We look for the biaxial strain in the (0001) plane at which the longitudinal speed of sound of RbYS2 (R-3m) reaches 4.94 km/s within 0.01 km/s, and answer this with PBEsol calculations in Quantum ESPRESSO. The available settings are -3, -2, -1 and 0 %, and no others.

Our first run uses −2 % and returns 4.88 km/s. The value is too low. With only one run we cannot tell the direction, so we try −1 % as well and obtain 4.82 km/s.

The last two runs, joined by a straight line, point to about −3.0 %. At −3 %, the nearest available setting, the result is 4.94 km/s. This is close enough to the target of 4.94 km/s, which ends the search after three runs.